## A search over pressure for a given lattice parameter b in In2TeS (Ima2)

To see at which pressure In2TeS (Ima2) attains a lattice parameter b of 8.2319 Å, within 0.0200 Å, we run a sequence of calculations with r2SCAN in VASP 6.6.1. It is worth stating the constraint explicitly: the only settings available for runs are 0, 1, 2, 3 and 4 GPa.

The first run, at 0 GPa, gives 8.3761 Å. The value so far is too high. Since pressure usually shortens the lattice parameters, the next setting should lie on the side this indicates, and so we take 2 GPa, which gives 8.1102 Å.

The straight line through the two most recent results crosses the target close to 1.1 GPa. So we run at 1 GPa, the nearest setting, and get 8.2249 Å. With this the target of 8.2319 Å is reached within the tolerance, and the search ends after three runs.